Searching among crystals that contain scandium for a target minimum direct gap

Here we search 11 crystals that contain scandium for a minimum direct gap of 3.5 eV within 0.1 eV. We run PBEsol calculations in VASP 6.6.1, one candidate after the other. Before starting, it helps to look at what is already known. The mean nearest-neighbour distance of each candidate has been calculated before and is given below.

| candidate | mean nearest-neighbour distance (Å) |
|---|---|
| Y2Sc2GaInN6 (C2) | 2.1991 |
| ScAlO3 (R3c) | 1.9130 |
| Sc2O3 (Ia-3) | 2.0830 |
| MgSc2In2CdO8 (Pm) | 2.0564 |
| Mg2ScTaO6 (Pmm2) | 1.9091 |
| ScAlO3 (P3m1) | 1.8767 |
| La2YScO6 (P-3m1) | 2.2781 |
| ScAlN2 (P2/m) | 2.1027 |
| YScAlN3 (Cm) | 2.1229 |
| Ba2ScBiO6 (R-3) | 2.2307 |
| LaScAl2O6 (I-42m) | 1.9714 |

For crystals that contain scandium, earlier results give a useful rule: the mean nearest-neighbour distance and the minimum direct gap mostly move in opposite directions, so a larger mean nearest-neighbour distance points to a smaller minimum direct gap. We let this guide the search. We begin with Ba2ScBiO6, which gives 1.9 eV. Too low. We therefore choose MgSc2In2CdO8, with a smaller mean nearest-neighbour distance of 2.0564 Å, and obtain 1.8 eV. The result for MgSc2In2CdO8 moved away from the target, against the rule of thumb. So mean nearest-neighbour distance is not all that counts, and we carry on with the search. We fell short, so next comes ScAlO3 (P3m1), whose mean nearest-neighbour distance of 1.8767 Å is smaller. Its result is 3.5 eV. This crystal meets the target of 3.5 eV within the tolerance, so it is the one we were looking for. The search took three runs.